The aim was to find the pressure at which the lattice parameter a of Mo (bcc) reached 3.133 Å, within 0.001 Å. This was determined by calculations with PBE in VASP 6.6.1. At no setting other than 0, 2.5, 5 and 7.5 GPa was a run possible.

The run at 0 GPa came first and gave 3.162 Å. 2.5 GPa was tried next and gave 3.152 Å. It had been chosen because the value was too high and because pressure usually shortens the lattice parameters. A straight line through the last two runs reached the target at about 7.3 GPa. The nearest available setting, 7.5 GPa, gave 3.133 Å. This lay within the tolerance, and no further settings were tried.